Setting share of Ba replaced by Sr for a target Debye temperature in BaTe (rock salt)

The question is at which share of Ba replaced by Sr the Debye temperature of BaTe (rock salt) reaches 211 K, within 2 K. Calculations with PBEsol in VASP answer it. The permitted settings are 0, 25, 50, 75 and 100 %. Runs at other settings are not possible.

The first run, at 50 %, gives 190 K.

The result is too low. A second point is needed to find the direction. At 0 % the value is 175 K.

The step led away from the target. The next run is at 75 %. It gives 199 K.

The last step fell short. Going on to 100 % gives 210 K.

The result matches the target of 211 K within the tolerance. The search stops after four runs.